Using the unnamed code with r2SCAN+D4, we calculate the mean nearest-neighbour distance of 8 crystals of space group P-1, one at a time, until one reaches 1.4865 Å within 0.0080 Å.

The mean atomic mass is already known for each candidate and is listed below.

\begin{tabular}{lr}
\hline
candidate & mean atomic mass (u) \\
\hline
H6C14SN2OF2 & 11.09 \\
HgH4C3NF2 & 26.61 \\
HgH4C3NCl2 & 29.60 \\
H3C4S2NO & 13.20 \\
H3Se2C4NO & 21.73 \\
HC4BrN & 20.42 \\
PH20C20S12O4F6 & 13.56 \\
Al3GaAs2P2 & 45.31 \\
\hline
\end{tabular}

Since earlier results for crystals of space group P-1 mostly pair a higher mean atomic mass with a larger mean nearest-neighbour distance, we choose candidates accordingly.

Our first calculation, for H6C14SN2OF2, yields 1.2372 Å.

The value is too low, and HC4BrN, having a higher mean atomic mass of 20.42 u, is therefore examined. It gives 1.3416 Å.

A straight line through the last two results puts the target at a mean atomic mass of about 33.37 u. The closest remaining candidate is HgH4C3NCl2 (29.60 u), which gives 1.4824 Å.

With this result the crystal meets the target of 1.4865 Å, and we stop after three runs.